## Tuning the volume per atom of MgCd3Se2S2 (Cm) by biaxial strain in the (001) plane

Target: a volume per atom of 27.107 Å³ for MgCd3Se2S2 (Cm), within 0.040 Å³. Setting: biaxial strain in the (001) plane. Method: PW91 in SIESTA. Calculations are available only at -3, -2, -1 and 0 %.

Run one uses 0 % and gives 27.233 Å³. So far the value is too high. The next setting is −1 %, chosen because stretching a crystal usually gives it more volume. It gives 27.010 Å³. Between the neighbouring settings −1 % and 0 %, the result passes through the target of 27.107 Å³. Neither setting is within the tolerance. The nearest result is 27.010 Å³ at −1 %. By linear interpolation, the target would be reached at about −0.6 %.